Progress on a search of crystals of four elements by maximum zone-centre phonon frequency without LO shift

We are looking for a crystal among 10 crystals of four elements whose maximum zone-centre phonon frequency without LO shift is 707 cm⁻¹, to within 20 cm⁻¹. Each candidate is calculated with PET-OMat-S in UPET, one after the other. The table below lists the bulk modulus of each candidate, taken from earlier calculations.

| candidate | structure | bulk modulus (GPa) |
|---|---|---|
| NiAgAsCl | R3m | 60.96 |
| BaSrAl7Ge | P4mm | 53.07 |
| CoNi2PtB4 | Pm | 268.02 |
| GaIn2As2P | Immm | 60.46 |
| In4SbAs2P | P-42m | 46.12 |
| ZnCdW2O8 | P2 | 121.16 |
| Al2BAs2P | P3m1 | 83.79 |
| ScGaInN3 | Imm2 | 137.10 |
| Sr2MnFeO6 | P4/mmm | 123.69 |
| NiPtSiGe | Pmc2_1 | 149.54 |

For crystals of four elements, previous results suggest that the bulk modulus and the maximum zone-centre phonon frequency without LO shift tend to rise together: a higher bulk modulus mostly means a higher maximum zone-centre phonon frequency without LO shift. The search makes use of this.

1. The first candidate is ScGaInN3, and its maximum zone-centre phonon frequency without LO shift comes out as 616 cm⁻¹.
2. The result is below the target, which points to a crystal with a higher bulk modulus. Next is NiPtSiGe (149.54 GPa), giving 370 cm⁻¹.
3. This is a step away from the target. NiPtSiGe does not follow the rule of thumb, so the bulk modulus cannot be the whole story. Since the value is too low, we picked CoNi2PtB4, which has a higher bulk modulus of 268.02 GPa. The result is 706 cm⁻¹.

The result lies close enough to 707 cm⁻¹, which makes this crystal the one we wanted. The search ended after three runs.